### Selecting from crystals of space group R3m by estimated Vickers hardness

We seek, among 12 crystals of space group R3m, one with an estimated Vickers hardness of 7.03 GPa (tolerance 0.10 GPa). Candidates are calculated one by one with MACE-MPA-0 in MACE.

The following table lists the mean nearest-neighbour distance for each candidate, taken from earlier calculations.

```
candidate    mean nearest-neighbour distance (Å)
GaBP2                                       2.08
Ga5As4P                                     2.45
Ga2In3AsN4                                  2.14
In3B2As3P2                                  2.30
In4SbAsP2                                   2.63
Ga2AsP                                      2.41
Ga5SbAs4                                    2.50
Al2SbAs                                     2.53
In5P3N2                                     2.34
GaB3SbP3                                    2.08
AlInP2                                      2.43
Ga2In3Sb4As                                 2.72
```

For crystals of space group R3m, earlier results show the estimated Vickers hardness is mostly lower where the mean nearest-neighbour distance is larger. That points the way.

1. We begin with Ga5As4P, which gives 5.50 GPa.
2. The value is too low. Moving to a smaller mean nearest-neighbour distance, Ga2In3AsN4 (2.14 Å) gives 6.23 GPa.
3. Too low, so GaBP2 is tried next, with its smaller mean nearest-neighbour distance of 2.08 Å. Result: 6.96 GPa.

We have found the crystal matching 7.03 GPa, after three runs.